Among 9 crystals of space group I4/mcm, one with an elastic constant C33 of 74 GPa is sought. The tolerance is 2 GPa. Calculations run one by one with GPAW 26.7.0 and PBEsol.

The mean nearest-neighbour distance of every candidate is known from earlier calculations. It is listed below.

```
candidate  mean nearest-neighbour distance (Å)
NaGaTe2                                  2.832
NaGaSe2                                  2.628
GaTlSe2                                  2.637
KInSe2                                   2.817
NaInTe2                                  2.980
InTe                                     2.991
NaAlTe2                                  2.833
NaGaS2                                   2.503
CsInSe2                                  2.853
```

Among crystals of space group I4/mcm, a larger mean nearest-neighbour distance mostly goes with a lower elastic constant C33. This rule comes from earlier results. It is used to pick the next candidate. Candidate one is NaAlTe2. The calculated value is 79 GPa. This is above the target. The next candidate should have a larger mean nearest-neighbour distance. The choice is CsInSe2 (2.853 Å), which gives 74 GPa. This result meets the target of 74 GPa. The search ends with this crystal.